**Tuning the minimum direct gap of GaAlN2 (P3m1) by strain along [0001] under uniaxial stress**

For GaAlN2 (P3m1), the strain along [0001] under uniaxial stress is sought that gives a minimum direct gap of 3.97 eV to within 0.01 eV. Each setting is evaluated with HSE06@PBE in GPAW. Structural relaxation preceded the calculations and was carried out with PBE. Runs can be carried out at -1.5, -0.75, 0, +0.75 and +1.5 %, and at no other settings.

The first run, at 0 %, gives 3.83 eV. The value is too low. Since one run alone does not indicate the direction, a second calculation follows at -0.75 %, yielding 3.90 eV.

According to a linear estimate from the last two runs, the target lies at about -1.50 %. A run at the nearest available setting, -1.5 %, gives 3.97 eV. That value is acceptable, and the search is complete.